Target: a density of 5.589 g/cm³ for TiVC2 (R-3m), with a tolerance of 0.010 g/cm³. The setting to vary is the biaxial strain in the (11-20) plane, and the calculations use PBE in VASP. Only the settings -3, -2, -1 and 0 % are available, so the search is limited to these values.

Run one is at 0 %. It gives 5.349 g/cm³. The current value is too low. From physics, stretching a crystal usually lowers its density. That points us to -1 %, and the run gives 5.427 g/cm³.

Following a straight line through the two latest results, the target should lie near -3.1 %. The run at -3 %, the nearest setting, gives 5.588 g/cm³. This meets the target of 5.589 g/cm³ within the tolerance. The search is complete.

All runs so far are collected in the following table, in chronological order.

```
strain (%),density (g/cm³)
0,5.349
-1,5.427
-3,5.588
```